At which pressure does SrZrAl2O6 (R32) reach a volume per atom of 9.84 Å³, within 0.04 Å³? We answer this with PBEsol calculations in GPAW. Only the settings 0, 4, 8 and 16 GPa are available for runs.

At 0 GPa, the first result is 10.24 Å³.

So far the result is too high. Given that pressure lowers the volume per atom, 4 GPa is the natural next step, and it gives 10.03 Å³.

A straight line through the last two runs reaches the target at about 7.6 GPa. The nearest available setting is 8 GPa, which gives 9.84 Å³.

Since this falls within the tolerance, no further run is needed.